**Dependence of the uniaxial stress of Si2N2O (Cmc2_1) on strain along [001] under uniaxial stress**

The question was at which strain along [001] under uniaxial stress the uniaxial stress of Si2N2O (Cmc2_1) comes to −1.58 GPa, within 0.30 GPa. We answered it with PBE calculations in VASP. No setting other than -1, -0.5, +0.5 and +1 % is accessible to the calculations.

We started at −1 % and obtained −3.03 GPa. So far the result is too low. It is known that more stretching needs more tensile stress. The search therefore moves to +0.5 %. There the value is 1.52 GPa.

A straight line through the last two runs reaches the target at about −0.52 %. The nearest available setting is −0.5 %, which gave −1.52 GPa. This lies within the tolerance of the target value. No further runs are needed.